The aim here is to find at which pressure the band gap of HC2 (P2_1/c) comes to 2.734 eV, within 0.006 eV. I answer this with SCC-DFTB+LJ calculations in DFTB+. The crystal structures were relaxed beforehand with r2SCAN+D3(BJ). Calculations can be carried out only at the following settings: 0, 1, 2 and 3 GPa.

I began at 0 GPa and obtained 2.781 eV. Starting from an extreme setting gave a value that was too high. With every remaining setting on one side, 2 GPa was tried next, and the result was 2.696 eV. A linear estimate from the last two runs places the target near 1.1 GPa. I therefore ran at 1 GPa, the closest setting available, and obtained 2.733 eV. This is close enough to 2.734 eV to fall within the tolerance, so no further runs were needed.